## The volume per atom of ScAl2GaN4 (P4mm) as a function of strain along [001] under uniaxial stress, with a search for a target value

For ScAl2GaN4 (P4mm), I want the strain along [001] under uniaxial stress that puts the volume per atom at 9.367 Å³, within 0.006 Å³. The runs use PBEsol in Quantum ESPRESSO 7.5. I could only run the calculations at -1, 0, +1 and +2 %.

At +1 %, the first result is 9.445 Å³.

The last result was too high. Since stretching a crystal usually gives it more volume, the target lies toward 0 %, and that run gave 9.405 Å³.

A linear estimate from the last two runs puts the target near −0.9 %, so I run at −1 %, the closest available setting. It gives 9.367 Å³.

With this, the search is done. The result is within the tolerance, and it took three runs.